## Share of Nb replaced by Ti required for a target volume per atom of TaNb3O8 (Pmmm)

The share of Nb replaced by Ti is sought at which TaNb3O8 (Pmmm) has a volume per atom of 10.833 Å³ within 0.050 Å³. Each run is an r2SCAN calculation in VASP 6.6.1. Calculations are available only at 0, 33.3, 66.7 and 100 %.

At 33.3 %, the first result is 11.559 Å³.

Since the result is too high and the direction is not yet known, a second run at 66.7 % follows, giving 11.218 Å³.

Right direction, too short a step. The next run, further on at 100 %, gives 10.854 Å³.

The result is within the tolerance, so the search stops here, after three runs.